### Search among crystals of space group Pm for a given formation energy

Which of 13 crystals of space group Pm has a formation energy of -0.5599 eV/atom, within 0.0700 eV/atom? The formation energy is calculated with PBEsol in VASP 6.6.1, one candidate at a time. The mean atomic mass of the candidates, known in advance, is listed below.

```json
[
  {"candidate": "Co4CuIrWMo", "mean atomic mass (u)": 96.41},
  {"candidate": "Mg4Cd4Te5Se3", "mean atomic mass (u)": 88.86},
  {"candidate": "Hf2Nb2Si3Ge", "mean atomic mass (u)": 87.46},
  {"candidate": "Ti3VO6", "mean atomic mass (u)": 29.05},
  {"candidate": "Cd2Hg2Te3Se", "mean atomic mass (u)": 135.97},
  {"candidate": "InAu", "mean atomic mass (u)": 155.89},
  {"candidate": "Ag5Pt3", "mean atomic mass (u)": 140.57},
  {"candidate": "Ta4NbV3C4", "mean atomic mass (u)": 84.80},
  {"candidate": "Y2Sc5InN8", "mean atomic mass (u)": 39.34},
  {"candidate": "ZrTa2NbSi3Ge", "mean atomic mass (u)": 87.86},
  {"candidate": "ZrTi2PdSi4", "mean atomic mass (u)": 50.71},
  {"candidate": "NiPdSi2", "mean atomic mass (u)": 55.32},
  {"candidate": "Al4Ga2As3P3", "mean atomic mass (u)": 47.09}
]
```

The search is guided by a trend seen in earlier results for crystals of space group Pm: where the mean atomic mass is higher, the formation energy is mostly higher as well. First comes Co4CuIrWMo. Its formation energy is -0.0509 eV/atom. The result is too high. A crystal with a lower mean atomic mass follows, NiPdSi2 at 55.32 u, and gives -0.5840 eV/atom. The result lies within the tolerance, so this crystal is the one sought. The search took two runs.